# Finding the strain along [0001] under uniaxial stress that gives SrCaTeS (R3m) the uniaxial stress we want

At which strain along [0001] under uniaxial stress does SrCaTeS (R3m) reach a uniaxial stress of −1.03 GPa, within 0.10 GPa? I worked this out with PBE calculations in GPAW 26.7.0. Keep in mind that the calculations can only be done at -2, -1, +1 and +2 %.

The first run, at +1 %, gave 0.57 GPa. With the current value too high, and given that more stretching needs more tensile stress, the sensible next step was −2 %. It produced −1.10 GPa. This lands close enough to the target of −1.03 GPa, and the search ended after two runs.